### Selection of a crystal from crystals of four elements by its volume per atom

The aim is to find which of 12 crystals of four elements has a volume per atom of 15.13 Å³ within 0.60 Å³. Calculations with MACE-MPA-0 in MACE treat the candidates one after the other. The table below lists the mean atomic mass, which we know in advance for all candidates.

| candidate | mean atomic mass (u) |
|---|---|
| Ga2InBAs4 (P3m1) | 70.6 |
| Cd3TeSeS (P3m1) | 96.0 |
| Al2GaB3N6 (P3m1) | 20.0 |
| MnCoTeC (Pmn2_1) | 63.4 |
| Ga4TeSeS2 (Amm2) | 68.7 |
| Mg3Zn2HgO6 (Cm) | 41.7 |
| AlB3Sb2N2 (P3m1) | 41.4 |
| ScAlGa2N4 (P2/m) | 33.4 |
| ZrNbPb2O6 (Fm-3m) | 69.5 |
| Ba2YbRuO6 (Fm-3m) | 64.5 |
| La2TiPtS6 (Fm-3m) | 71.3 |
| GaB3SbAs3 (R3m) | 56.1 |

For crystals of four elements, a higher mean atomic mass mostly goes with a larger volume per atom in earlier results. We use this trend to choose the next candidate.

The search begins with MnCoTeC, which yields 13.86 Å³. The result lies below the target, which points to Ga4TeSeS2 with its higher mean atomic mass of 68.7 u. It yields 24.58 Å³. A straight line through the last two results puts the target at a mean atomic mass of about 64.0 u. Of the remaining candidates, Ba2YbRuO6 comes closest (64.5 u) and gives 14.73 Å³. This crystal is therefore the one we look for, and the search ends.